Aim of this experiment: find, among 10 crystals of space group I4/m, one with an elastic constant C13 of 94 GPa (tolerance 5 GPa). Method: EAM in LAMMPS 22 Jul 2025, one candidate after the other.

We begin from values obtained in earlier calculations. The volume per atom of each candidate is shown below.

```
candidate  volume per atom (Å³)
AgW4                     16.519
Pt4W                     15.659
Co2NiPt12                14.148
Al4Pt                    15.479
CoNi2Pt12                14.133
AlPt4                    15.005
Pd4W                     15.551
Ni2CuPt12                14.128
Ag4Mo                    17.200
TaPt4                    15.681
```

Among crystals of space group I4/m, a larger volume per atom mostly goes with a lower elastic constant C13, as earlier results show. We use this to choose which candidate to calculate.

The first calculation, for Co2NiPt12, gives 250 GPa.

Too high. The next candidate should have a larger volume per atom, so we take Ag4Mo, whose volume per atom is 17.200 Å³. Result: 91 GPa.

Hence this crystal is the one we set out to find, and the search ends.